# A crystal with the target minimum optical phonon frequency among crystals of the CdI2 type

The question is which of 10 crystals of the CdI2 type reaches a minimum optical phonon frequency of 223 cm⁻¹ within 6 cm⁻¹. Each candidate gets its own vdW-DF-C09 calculation in SIESTA 5.4.2. I list the mean nearest-neighbour distance of each candidate here, as known from earlier calculations.

| candidate | mean nearest-neighbour distance (Å) |
|---|---|
| PtSe2 | 2.544 |
| SiTe2 | 2.745 |
| TiSe2 | 2.550 |
| VS2 | 2.340 |
| VTe2 | 2.705 |
| Cu2Ir | 2.543 |
| TaS2 | 2.467 |
| NbTe2 | 2.807 |
| NbS2 | 2.475 |
| GeSe2 | 2.609 |

The choice is guided by earlier results for crystals of the CdI2 type, where a larger mean nearest-neighbour distance has mostly come with a lower minimum optical phonon frequency.

My first calculation is for Cu2Ir. The result is 90 cm⁻¹. The result is too low. Next is VS2, whose mean nearest-neighbour distance is smaller at 2.340 Å, and it gives 253 cm⁻¹. Too high, so I move to a larger mean nearest-neighbour distance and pick TaS2 (2.467 Å). The result is 222 cm⁻¹. This crystal meets the target within the tolerance, and I stopped after three runs.